Out of 11 crystals that contain magnesium, we want the one with a band gap of 2.13 eV, within 0.20 eV. Candidates are calculated in turn with r2SCAN, using GPAW.

The table shows the mean nearest-neighbour distance of every candidate, taken from earlier calculations.

```
candidate           mean nearest-neighbour distance (Å)
MgSnPbTe3 (P3m1)                                  3.102
Ba2MgWO6 (Fm-3m)                                  2.141
MgTi2Ga (I-4m2)                                   2.766
Na4MgZnSi2O8 (P1)                                 1.841
Mg2AuGe (F-43m)                                   2.891
MgHgPb2As4 (I-4)                                  2.653
Mg3Cu3As4 (P-43m)                                 2.502
MgCu2GeSe4 (I-42m)                                2.429
MgZn2O3 (P6_3mc)                                  1.970
MgSnAs2 (P3m1)                                    2.579
K2MgC2O6 (R-3m)                                   1.624
```

In earlier results for crystals that contain magnesium, the band gap was mostly smaller where the mean nearest-neighbour distance was larger. This tells us which candidate to try next.

The first calculation, for K2MgC2O6, gives a band gap of 4.88 eV.

Too high. We move to a larger mean nearest-neighbour distance and take MgCu2GeSe4, with 2.429 Å, which gives 0.45 eV.

Fit a straight line to the last two results and the target falls at a mean nearest-neighbour distance of roughly 2.124 Å. We take Ba2MgWO6, with 2.141 Å, and get 3.33 eV.

So here is where the search ends. Going by the results so far and the rule we searched with, the crystal we want should have a mean nearest-neighbour distance between 2.141 Å and 2.429 Å. None of the untried candidates falls in that window. The closest we got was Ba2MgWO6, at 3.33 eV.